# Finding the biaxial strain in the (010) plane that gives HfSnPb2O6 (Pmm2) the wanted band gap

The question is at which biaxial strain in the (010) plane the band gap of HfSnPb2O6 (Pmm2) reaches 2.692 eV, within 0.001 eV. We answer it with PBE calculations in VASP. We can only run the calculation at a fixed set of settings, namely -2, -1, 0, +1 and +2 %.

At 0 %, the first calculation comes out at 2.646 eV. That's under the target, and a single run doesn't show the direction. So we try +2 %, and that gives 2.460 eV. That moved us the wrong way, so we try -1 %, on the other side, and get 2.688 eV. That step went the right way, but not far enough, so we go further, to -2 %. It gives 2.691 eV. This result is within the tolerance, which ends the search.